Which of 10 crystals that contain germanium has a density of 6.58 g/cm³, within 0.30 g/cm³? We calculate the density one candidate at a time with PBEsol in the unnamed plane-wave code.

Known values of the mean atomic mass for the candidates:

| candidate | structure | mean atomic mass (u) |
|---|---|---|
| Ca6Ge2SO | C2/m | 43 |
| Cs4ZrGeCl12 | R-3m | 62 |
| Pd6Si2Ge | P-6 | 85 |
| SrAl2Ge2O8 | P-3 | 32 |
| MgGePN | P3m1 | 35 |
| Ge15Pb | P3m1 | 81 |
| Mn3Cd2Re3Ge4 | Cmmm | 103 |
| ZrGeO3 | Amm2 | 42 |
| V2GeC | R3m | 47 |
| GeBiSbSe4 | I-4m2 | 103 |

We use a trend from earlier results for crystals that contain germanium: where the mean atomic mass is higher, the density is mostly higher.

First candidate: ZrGeO3, with 5.03 g/cm³. The value is below the target. We move to a higher mean atomic mass and try V2GeC (47 u), which gives 6.74 g/cm³. That is the crystal we were after. The search ends.